We search for the pressure that brings the lattice parameter c of LaInN2 (P4/mmm) to 4.907 Å within 0.004 Å, using PBEsol in Quantum ESPRESSO 7.5. Runs are available at 0, 3, 6 and 12 GPa and at no other setting.

The search begins at 0 GPa, which gives 4.925 Å. With the value too high, the study turns to the side that the physics favours, because pressure usually shortens the lattice parameters. It runs 3 GPa and obtains 4.904 Å. The value is close enough to the target, so the search concludes after two runs.